The task is to find, among 12 crystals of space group P6_3/mmc, one with a maximum zone-centre phonon frequency without LO shift of 399.2 cm⁻¹, give or take 10.0 cm⁻¹. Candidates are calculated one by one with PET-OMat-S in UPET 0.3.1.

Previous calculations supply the volume per atom of all the candidates, gathered in the table below.

\begin{tabular}{lr}
\hline
candidate & volume per atom (Å³) \\
\hline
Zr2TaC2 & 14.94 \\
Ti4MoN3 & 11.44 \\
Na3P & 23.64 \\
Ir5B4 & 11.31 \\
Ba3AgN & 36.42 \\
Cr4AlN3 & 10.04 \\
Zr2TaC & 17.24 \\
LiYTa & 20.90 \\
NiPtSi & 12.83 \\
V2AlN & 11.80 \\
Zr4AlN3 & 14.34 \\
BaMoS3 & 23.34 \\
\hline
\end{tabular}

Among crystals of space group P6_3/mmc, a larger volume per atom has usually gone together with a lower maximum zone-centre phonon frequency without LO shift. That pattern steers the search. We start with Zr2TaC2, which gives 613.2 cm⁻¹. That is too high, so the next candidate should have a larger volume per atom: Na3P, with 23.64 Å³. It gives 225.5 cm⁻¹. A straight line through the last two points suggests a volume per atom near 19.74 Å³. Of those left, LiYTa (20.90 Å³) comes closest, and yields 395.0 cm⁻¹. This crystal is the one the search set out to find.